**Target density of ZnCdO2 (P4/mmm): scan over biaxial strain in the (100) plane**

This search looked for the biaxial strain in the (100) plane at which ZnCdO2 (P4/mmm) had a density of 7.142 g/cm³, within 0.010 g/cm³. All runs used MACE-MPA-0 in MACE 0.3.16. The available settings were 0, +1.2, +2.4 and +3.6 %, and no runs were made at other values.

We started at 0 %, which gave 7.223 g/cm³. The result was too high, and it is known that stretching a crystal usually lowers its density. The search therefore moved to +1.2 %, which gave 7.135 g/cm³. With this result inside the tolerance, the search was complete after two runs.